## Searching among crystals of two elements for a particular longitudinal speed of sound

Which of 10 crystals of two elements has a longitudinal speed of sound of 7.57 km/s, within 0.10 km/s? I calculated the longitudinal speed of sound with MACE-MPA-0 in MACE 0.3.16, one candidate at a time. Earlier calculations already give the mean nearest-neighbour distance of each candidate, and I have collected them in the table below.

```
candidate  structure  mean nearest-neighbour distance (Å)
Co3Cu           C2/m                               2.4859
NbMo3           P2/m                               2.7513
ZrO2        fluorite                               2.2335
PdSe2           Pa-3                               2.4967
PaPt3       P6_3/mmc                               2.8670
RbF        rock salt                               2.8598
V7Ir          I4/mmm                               2.5706
Ba3Ni           Cmmm                               3.1055
Ni3Pd           C2/m                               2.5104
LaS        rock salt                               2.9388
```

For crystals of two elements, earlier results show a clear tendency: a larger mean nearest-neighbour distance mostly comes with a lower longitudinal speed of sound. I let this guide the choice. The search opens with Ni3Pd, whose longitudinal speed of sound turns out to be 5.58 km/s. The value is too low, so the next candidate has a smaller mean nearest-neighbour distance: ZrO2, at 2.2335 Å, giving 7.55 km/s. This is the crystal I was looking for, and the search ends after two runs.